Searching among crystals of space group Fm-3m for a prescribed shear modulus

Which of 16 crystals of space group Fm-3m has a shear modulus of 98.17 GPa, within 4.00 GPa, is examined here with PBE in the unnamed plane-wave code, the shear modulus being calculated for one candidate at a time.

The following table lists the candidates together with their mean nearest-neighbour distance, taken from earlier calculations.

| candidate | mean nearest-neighbour distance (Å) |
|---|---|
| Rb2WCl6 | 2.66 |
| Cs2TlMoF6 | 2.40 |
| BaCaRu2O6 | 2.15 |
| ZrMnF6 | 2.04 |
| CsLiTa2O6 | 2.20 |
| KHf2AlO6 | 2.23 |
| InW3 | 2.81 |
| MnFeNi6 | 2.52 |
| BaSr3 | 4.18 |
| Ba2ScSbO6 | 2.21 |
| ZrTiPb2O6 | 2.17 |
| KLaTi2O6 | 2.13 |
| KLaSn2O6 | 2.22 |
| Ta3Mo | 2.83 |
| K2TaAsO6 | 2.07 |
| Cs2SnCl6 | 2.77 |

The choice of candidates was guided by earlier results for crystals of space group Fm-3m, according to which those with a larger mean nearest-neighbour distance mostly show a lower shear modulus.

A value of 115.52 GPa is found for the first candidate, CsLiTa2O6. To lower the result, a crystal with a larger mean nearest-neighbour distance is selected: MnFeNi6 (2.52 Å). Its calculation yields 98.22 GPa. This crystal is therefore the one that was sought, and the search was concluded after two runs.